We want the strain along [111] under uniaxial stress that brings the transverse strain of InTe (rock salt) to 0.802 %, to within 0.080 %. Calculations with AM05 in SIESTA 5.4.2 are used to find it. The workflow can run calculations only at -2.4, -1.2, +1.2 and +2.4 %.

The first run, at +1.2 %, gives −0.443 %. The current value is too low. Since a crystal that is stretched in one direction usually shrinks across it, the next setting has to lie on the side that corrects this, which is −2.4 %. It gives 0.819 %. Since this is close enough to 0.802 %, within the tolerance, no further runs are needed. The search took two runs in total. Exactly 0.802 % would correspond to about −2.35 %, interpolated between the runs.